This search looks among 11 crystals that contain indium for a band gap of 1.16 eV within 0.06 eV. Each candidate is calculated in turn with PBE in VASP 6.6.1.

Listed here is mean nearest-neighbour distance for the candidates, as found in earlier calculations.

| candidate | mean nearest-neighbour distance (Å) |
|---|---|
| Ga3InSb3As (R3m) | 2.6281 |
| InAs (rock salt) | 2.8767 |
| Sc2GaInN4 (R3m) | 2.0652 |
| GaIn4As2N3 (R3m) | 2.2567 |
| InAg2AsO4 (I-42m) | 2.0128 |
| Al2In2As3P (R3m) | 2.5113 |
| Sc2InN3 (Immm) | 2.2483 |
| GdGa2InO6 (Cm) | 1.9723 |
| ScAl3In4N8 (Cm) | 2.0012 |
| In2NiCu2Au (P-6m2) | 2.6072 |
| AlGaIn2As4 (P3m1) | 2.5382 |

For crystals that contain indium, earlier results indicate that band gap mostly falls where mean nearest-neighbour distance is larger. The search uses this to pick candidates.

The first candidate is GdGa2InO6, with a band gap of 1.59 eV. Too high. Next is Sc2InN3, whose mean nearest-neighbour distance of 2.2483 Å is larger, with a result of 1.14 eV. That matches 1.16 eV closely enough, so the search stops after two runs.